**A screen of crystals of four elements by effective electron mass**

The question here is which of 9 crystals of four elements reaches an effective electron mass of 0.629 mₑ, within 0.020 mₑ. Candidates are calculated one after the other with WC, using SIESTA 5.4.2. Before these calculations, all structures were relaxed with a different method, LDA.

The following table collects the band gap of the candidates, as found in earlier calculations.

| candidate | band gap (eV) |
|---|---|
| ScInCu2O4 (P-3m1) | 0.84 |
| Cs2In2Br3F3 (R3m) | 2.38 |
| Li4Si3GeO10 (P1) | 4.71 |
| GaIn5As2P4 (Pm) | 0.38 |
| MgZn3CdS5 (R3m) | 1.92 |
| Zn3Cd2Se2S3 (R3m) | 1.37 |
| Cs2Ga2Br3F3 (R3m) | 2.71 |
| GaIn5As3P3 (Pm) | 0.31 |
| LaYH6O6 (P-6) | 3.94 |

For crystals of four elements, the band gap and the effective electron mass have mostly risen together in earlier results. Those with a larger band gap tend to have a larger effective electron mass, and this guides the choice.

1. The first candidate is MgZn3CdS5, and its effective electron mass comes out as 0.177 mₑ.
2. The last result is too low, so a crystal with a larger band gap is next: Li4Si3GeO10, whose band gap is 4.71 eV. It gives 0.631 mₑ.

With this result the search is complete. It took two runs in total.